Among 11 point defects in crystals that contain gallium, one with a maximum gap near the Fermi level of 2.74 eV (tolerance 0.08 eV) is sought. Each candidate is calculated in turn at the SCAN level in GPAW 26.7.0. Values of distance to the site's neighbours for each candidate, from earlier calculations, are listed below.

```
candidate   crystal structure                                           defect  mean distance to neighbours (Å)
Al2GaN3                  P3m1                       Hg-doped, cell of 24 atoms                           2.1909
GaInN2                 Pmn2_1                                            25% S                           2.4373
GaP                     I-4m2  25% Sn, +2.4% biaxial strain in the (001) plane                           2.5957
Zn2Al3GaO8               R-3m                       Cu-doped, cell of 28 atoms                           1.9628
GaN                 rock salt                                         6.25% Co                           2.0569
Sc2Al3GaN6               Amm2                                          16.7% C                           2.1436
Ga2AsP                    R3m                                         12.5% Si                           2.3531
GaIn3P4                  Amm2                                           25% Se                           2.6533
AlGa2N3                 I-4m2                       Sn-doped, cell of 30 atoms                           2.0955
Ga2In5P7                 Imm2                       Pb-doped, cell of 28 atoms                           2.6955
Ga3AlN4                 P-43m                                         16.7% Sn                           2.0820
```

The selection uses a trend from earlier results for point defects in crystals that contain gallium: where the distance to the site's neighbours is larger, the maximum gap near the Fermi level is mostly smaller. For Sc2Al3GaN6 with 16.7% C, the first candidate, the calculated maximum gap near the Fermi level is 1.82 eV. The result falls short of the target. The next candidate has a smaller distance to the site's neighbours: Cu-doped Zn2Al3GaO8 (1.9628 Å), which gives 2.70 eV. This meets the target of 2.74 eV, so the search ends with this crystal after two runs.